A target density of states near the Fermi level among crystals of space group I4/m

Calculations with LDA in SIESTA 5.4.2 are used to find which of 11 crystals of space group I4/m has a density of states near the Fermi level of 1.6 states/eV per atom. Candidates are taken one by one, and a deviation of up to 0.1 states/eV per atom is accepted. Before these calculations, the structures had been relaxed with PBE.

The candidates and their known mean atomic masses are as follows.

```
candidate  mean atomic mass (u)
Sr2ZrRuO6                 46.35
Ta4C5                     87.09
TiMo4                     86.33
Nb4N5                     49.07
Sr2TiRuO6                 42.02
Ta4N5                     88.20
Sr2RuSnO6                 49.10
W4Mo                     166.26
Pt4Ir                    194.51
Sb4N5                     61.90
AgW4                     168.65
```

Among crystals of space group I4/m, a higher mean atomic mass mostly goes with a higher density of states near the Fermi level, according to earlier results. The search uses this as a guide.

The search starts with Nb4N5, which gives 0.2 states/eV per atom. The result is below the target. A crystal with a higher mean atomic mass is next, Pt4Ir at 194.51 u, and it gives 1.6 states/eV per atom. That matches the target of 1.6 states/eV per atom, so this is the crystal sought. The search stops here.